Calculations with rSCAN in VASP 6.6.1 are used to identify which of 10 crystals of space group P4/mmm reaches a formation energy of -3.218 eV/atom, within 0.100 eV/atom, by taking the candidates one at a time. The mean nearest-neighbour distance of every candidate is already known from earlier calculations, as the following table shows.

```
candidate,mean nearest-neighbour distance (Å)
TaNbMo2,2.7840
Sn2TeS,3.0617
NbPbNO2,2.1877
Mg4PbBi2P2,2.7001
YScN2,2.3529
Cd2SeS,2.7904
NbRhIr2,2.7489
LaYAl2O6,2.0060
Sr2ScNbO6,2.1441
TaNbC2,2.2373
```

The choice of candidates is guided by what earlier results show for crystals of space group P4/mmm, namely that those with a larger mean nearest-neighbour distance mostly have a higher formation energy.

Taking TaNbC2 first, we obtain -0.679 eV/atom. Being above the target, the result points toward a smaller mean nearest-neighbour distance, so we calculate Sr2ScNbO6 (2.1441 Å) and find -3.333 eV/atom. A linear estimate from the last two results places the target at a mean nearest-neighbour distance of roughly 2.1481 Å. Among those left, NbPbNO2, with 2.1877 Å, is nearest, and its result is -1.651 eV/atom. The results gathered so far, read alongside the rule that steered the search, point to a mean nearest-neighbour distance somewhere between 2.1441 Å and 2.1877 Å for the crystal we are looking for. None of the remaining candidates lies in that range, so the search stops here. Of all the crystals computed, Sr2ScNbO6 came nearest, at -3.333 eV/atom.